**Locating a target value of formation energy among crystals that contain nickel**

Which of 11 crystals that contain nickel has a formation energy of -0.57 eV/atom within 0.04 eV/atom? To answer this, candidates were calculated one after another using PBE as implemented in GPAW.

The candidates and their known mean atomic mass are as follows.

```
candidate	mean atomic mass (u)
Ba2FeNiO6 (P4/mmm)	49
CoNiIr2Si4 (Pm)	77
FeNi2Pt3 (Pmmm)	126
Ni2PbAs2H2O10 (C2/m)	37
FeNi2Ir (Pmm2)	91
NiW2 (fluorite)	142
YZr2Al3Ni3 (Imm2)	59
AlCdNi6C2 (P4/mmm)	52
MnNiRhPb (F-43m)	106
Ni2AsPS2 (P2_1)	48
MnNi4PdPt2 (Pmm2)	98
```

For crystals that contain nickel, earlier calculations indicate that the formation energy is mostly higher where the mean atomic mass is higher. This relation informed the order in which candidates were examined.

We began with Ni2PbAs2H2O10, obtaining a formation energy of -1.01 eV/atom.

As the result falls short of the target, we turned to YZr2Al3Ni3, whose mean atomic mass is higher (59 u). The calculated value is -0.64 eV/atom.

Since the result is too low, a candidate with a higher mean atomic mass was selected, namely CoNiIr2Si4 (77 u), which gives -0.58 eV/atom.

The search thus ends with this crystal, whose value agrees with the target of -0.57 eV/atom within the tolerance.